Finding the pressure that gives CuAu2Sn (Heusler) a chosen minimum optical phonon frequency

Here the pressure serves as the setting to be tuned. The goal is a minimum optical phonon frequency of 84 cm⁻¹ for CuAu2Sn (Heusler), within 1 cm⁻¹, as calculated with PBEsol in VASP 6.6.1. Runs could be carried out at 0, 2, 4 and 6 GPa and at no other setting.

A first calculation is made at 0 GPa. It yields 80 cm⁻¹. The first run was made at an extreme setting. Its result was too low. This left only the settings on one side as candidates. The next choice was 4 GPa, which gave 88 cm⁻¹. Drawing a straight line through the last two points places the target near 2.0 GPa. At 2 GPa, the nearest setting, the result is 84 cm⁻¹. The result meets the target of 84 cm⁻¹ within the tolerance. No further run is needed, and the search ends after three runs.